## Biaxial strain in the (0001) plane as a control on the in-plane stress of In2SeS (P-6m2)

This search targets an in-plane stress of -0.95 GPa, within 0.20 GPa, for In2SeS (P-6m2). The variable is the biaxial strain in the (0001) plane, and r2SCAN+D3(BJ) calculations in VASP supply each value. Only the settings -2, -1, +1 and +2 % enter the calculations, so the answer must come from among them.

The first run, at +1 %, gives 0.89 GPa. The current result is too high, and more stretching needs more tensile stress. The next run therefore uses -1 % and yields -0.98 GPa. This meets the target of -0.95 GPa within the tolerance, so no further runs are needed. Interpolating between the runs, we expect exactly -0.95 GPa at about -0.97 %.